Exercise: which of 13 germanium vacancies has a defect formation energy of 4.1 eV, within 0.4 eV? The defect formation energy is calculated with PBEsol in VASP, one candidate at a time. Below, outward shift of the neighbours for each candidate, taken from earlier calculations.

| candidate | crystal structure | defect | mean outward shift of neighbours (Å) |
|---|---|---|---|
| Ti2Pt2SiGe | R3m | Ge vacancy, cell of 23 atoms | 0.03 |
| Ge5SnN8 | Pm | Ge vacancy (site 4 of 5), cell of 27 atoms | 0.08 |
| SiGe5N8 | R-3m | Ge vacancy (6-fold site), cell of 27 atoms | 0.14 |
| Si6GeSn | P-42m | Ge vacancy, cell of 31 atoms | −0.32 |
| Ti3Co3SiGe2 | P-6 | Ge vacancy (next to 6 Co and 3 Ti), cell of 26 atoms | −0.22 |
| Ge6Te3SeS2 | P1 | Ge vacancy (site 5 of 6), cell of 23 atoms | 0.00 |
| SiGe2Sn3N8 | Pm | Ge vacancy (site 2 of 2), cell of 27 atoms | 0.13 |
| SiGe3Sn2 | P3m1 | Ge vacancy (next to 1 Ge and 3 Sn), cell of 23 atoms | −0.36 |
| SiGe3O8 | P2 | Ge vacancy (site 2 of 3), cell of 23 atoms | 0.07 |
| Sr2Cu2SiGe | Pmm2 | Ge vacancy, cell of 23 atoms | 0.18 |
| Zn2GeSnO6 | R3 | Ge vacancy, cell of 39 atoms | 0.17 |
| Si11Ge3 | R3m | Ge vacancy (next to 4 Ge), cell of 41 atoms | −0.41 |
| MgGeO3 | R32 | Ge vacancy, cell of 39 atoms | 0.20 |

Earlier results for germanium vacancies show outward shift of the neighbours and defect formation energy mostly rising together: a larger outward shift of the neighbours, a higher defect formation energy. The next candidate is chosen accordingly.

Candidate 1 is the Ge vacancy in Ti3Co3SiGe2, which gives 2.8 eV. Too low, so the next pick has a larger outward shift of the neighbours: the Ge vacancy in Ti2Pt2SiGe, 0.03 Å, giving 4.0 eV. This is the crystal sought, found after two runs.